### Searching among crystals of space group Cmmm for a given density of states at the Fermi level

The search concerns 13 crystals of space group Cmmm, and the goal is a density of states at the Fermi level of 0.502 states/eV per atom, within 0.060 states/eV per atom. With PBE in VASP, the candidates are calculated one at a time.

For every candidate the mean nearest-neighbour distance is already known from earlier calculations. The table below collects these values.

| candidate | mean nearest-neighbour distance (Å) |
|---|---|
| TaNb | 2.87 |
| TiV | 2.70 |
| TiNb | 2.83 |
| TaMo | 2.76 |
| NbVSi2 | 2.51 |
| NbAsSe4 | 2.59 |
| FeCo | 2.45 |
| NbBiSe4 | 2.63 |
| Al2GaPtRu2 | 2.59 |
| VWO4 | 1.97 |
| TiTaO4 | 2.02 |
| TiTa | 2.84 |
| TiVO4 | 1.94 |

Earlier results for crystals of space group Cmmm show that those with a larger mean nearest-neighbour distance mostly have a higher density of states at the Fermi level. This trend guides the choice of candidates. The first candidate is TiV, whose density of states at the Fermi level comes out at 2.162 states/eV per atom. With the last value too high, VWO4 is taken next, as its mean nearest-neighbour distance (1.97 Å) is smaller. The calculation yields 0.423 states/eV per atom. Fitting a straight line to the last two results gives about 2.00 Å as the mean nearest-neighbour distance for the target. With 2.02 Å, TiTaO4 is the nearest candidate left, and it comes out at 0.528 states/eV per atom. The search ends here. For TiTaO4 the value is 0.528 states/eV per atom, close enough to 0.502 states/eV per atom, and three runs were made in all.